## Crystals that contain gallium screened for a wanted minimum direct gap

Which of 10 crystals that contain gallium has a minimum direct gap of 1.00 eV, within 0.09 eV? We calculated the minimum direct gap with r2SCAN+D3(BJ) in GPAW, one candidate at a time. We took the structures from earlier relaxations with r2SCAN.

The known mean atomic mass of every candidate is listed below.

```
candidate    structure  mean atomic mass (u)
GaInAs2          P-4m2                 83.60
GaAs       zinc blende                 72.32
Ga6AsP5             Cm                 54.01
Ga2SeS2           Imm2                 56.51
AlGa5N6             R3                 38.30
Ga5InAs6          P3m1                 76.08
GaInS3        P6_3/mmc                 56.14
GaN          NiAs type                 41.87
CsGaCl3          Fm-3m                 61.80
Ga5InN6           P3m1                 45.62
```

The choice of candidates followed a trend from earlier results for crystals that contain gallium. In these, the minimum direct gap mostly falls as the mean atomic mass rises. We began with GaInAs2, which gives 0.31 eV. To raise the result, we chose GaAs, whose mean atomic mass is lower (72.32 u). This gives 1.01 eV. This crystal meets the target of 1.00 eV, and the search ends.